The task is to find the share of B replaced by Ga at which BP (zinc blende) has a heat capacity at 300 K of 19.42 J/(K·mol of atoms), within 0.40 J/(K·mol of atoms). Calculations with PBEsol, run in VASP, provide the answer. The available runs cover 0, 25, 50, 75 and 100 % and nothing in between.

Starting from 100 %, the calculation gives 21.88 J/(K·mol of atoms). An extreme setting was tried first, and the result was too high. The settings on the far side of it do not exist, so the search turns to 50 %. This run gives 19.16 J/(K·mol of atoms).

With the target reached within the tolerance, no further runs are needed. In total the search took two runs. An interpolation between the runs places exactly 19.42 J/(K·mol of atoms) near 54.8 %.